The question is at which pressure the volume per atom of Sr2IrO4 (I4/mmm) reaches 13.684 Å³, within 0.020 Å³. I answered it with calculations using PET-MAD-S 1.6 in UPET. Runs were only possible at 0, 1.5, 3 and 4.5 GPa, so the answer is limited to those points.

A first run at 0 GPa yields 13.825 Å³.

So far the result is too high, and pressure lowers the volume per atom. That points to 1.5 GPa, and running it gave 13.681 Å³. With that, the target is met within tolerance and no further runs are needed.